Biaxial strain in the (0001) plane as a control parameter for the mean nearest-neighbour distance of Zr4N3 (R3m)

The aim here is to find the biaxial strain in the (0001) plane at which the mean nearest-neighbour distance of Zr4N3 (R3m) equals 2.2903 Å to within 0.0010 Å. The calculations use MACE-MPA-0 as implemented in MACE. Calculations are available only at -1.6, -0.8, 0, +0.8 and +1.6 %.

The search starts at -1.6 %, where the result is 2.2750 Å.

So far the value is too low. It is known that stretching a crystal usually moves its atoms apart. The next run accordingly used 0 % and obtained 2.2853 Å.

From a linear estimate through the last two points, the target lies at about +0.78 %. The next run therefore uses +0.8 % and gives 2.2898 Å.

This satisfies the tolerance around the target 2.2903 Å, and the search concludes after three runs.

All runs described in this section are collected in the following table, in the order in which they were performed.

```
strain (%)  mean nearest-neighbour distance (Å)
-1.6                                     2.2750
0                                        2.2853
0.8                                      2.2898
```